Our aim was to tune the biaxial strain in the (001) plane until the mean nearest-neighbour distance of Ge3Sn2 (Cm) came within 0.0010 Å of 2.5748 Å. All runs were done in SIESTA with PBEsol. Our choice was restricted to the settings we could actually run, which were 0, +0.75, +1.5 and +2.25 %.

At 0 %, the result is 2.5539 Å.

Since stretching a crystal usually moves its atoms apart and our value was too low, it made sense to try +0.75 % next. That run gave 2.5609 Å.

The linear estimate from the last two runs is about +2.24 %. We used +2.25 %, the nearest available setting, which gives 2.5755 Å.

This meets the target of 2.5748 Å within the tolerance, which ends the search.